The aim is to find, among 9 crystals of space group P4/mmm that contain iron, one with a mean nearest-neighbour distance of 2.6046 Å to within 0.0200 Å. Each candidate was calculated in turn with PBEsol in VASP. Each candidate's mean atomic mass, already known, is given below.

```
candidate,mean atomic mass (u)
Fe3Pd4Pt,99
FeCo2Pt3,126
Ca2VFeO6,28
Fe6NiGe,58
Nb2FeRu,86
FeNi6Sb,66
Fe2Pd5Pt,105
NbZn2Fe,70
ScFeBi2O6,61
```

The choice is guided by earlier results for crystals of space group P4/mmm that contain iron: in these, a higher mean atomic mass usually comes with a larger mean nearest-neighbour distance.

1. The search starts with FeNi6Sb, giving 2.4767 Å.
2. The value is too low, so the next candidate, Nb2FeRu, has a higher mean atomic mass (86 u). It yields 2.6559 Å.
3. A straight line through the last two results puts the target at a mean atomic mass of about 80 u. Of those left, NbZn2Fe comes nearest (70 u), and it gives 2.6097 Å.

This crystal matches the target of 2.6046 Å, and the search stops.